We want the pressure at which the lattice parameter a of CoSO4 (Cmcm) reaches 5.232 Å, within 0.001 Å, and we find it with PBE calculations in the unnamed plane-wave code. The runs are limited to 0, 1.5, 3 and 4.5 GPa, and nothing in between.

Our first try is at 4.5 GPa, and it comes out at 5.216 Å. Right now we are too low. Here the physics helps: pressure usually shortens the lattice parameters. That points us to 3 GPa, which gives 5.223 Å.

A straight line through the last two runs hits the target at about 1.1 GPa. The nearest setting we can use is 1.5 GPa, and it gives 5.232 Å. We now hit 5.232 Å within the tolerance, which finishes the search after three runs.